We search for the strain along [001] under uniaxial stress that brings the density of PdPtSi2 (Pmc2_1) to 9.97 g/cm³ ± 0.01 g/cm³, using r2SCAN in VASP 6.6.1. No settings other than -2, -1, 0, +1 and +2 % can be run.

Starting from 0 % gives 9.93 g/cm³. The current value is too low. It is known that stretching a crystal usually lowers its density. Accordingly, -2 % comes next and yields 10.01 g/cm³. A linear estimate from the last two points gives about -1.0 %. The closest setting available, -1 %, gives 9.97 g/cm³. This is within the tolerance, so the search ends after three runs.